The strain along [010] under uniaxial stress at which the Fermi velocity of VPt (Pmma) reaches 3.222 ×10⁵ m/s within 0.005 ×10⁵ m/s is sought. It is determined by r2SCAN calculations with VASP. Results can be obtained at -1.6, -0.8, 0, +0.8 and +1.6 % and at no intermediate or additional settings.

A first run is made at +1.6 %, giving 3.187 ×10⁵ m/s. A result below the target was obtained at the very first setting, which lay at one end of the range. Only one direction was therefore left open, and 0 % was run next, giving 3.252 ×10⁵ m/s.

Linear estimation from the last two runs gives about +0.74 %. The run is made at +0.8 %, the closest available, with the result 3.221 ×10⁵ m/s. The target of 3.222 ×10⁵ m/s is thus met within the tolerance, and the search is concluded after three runs.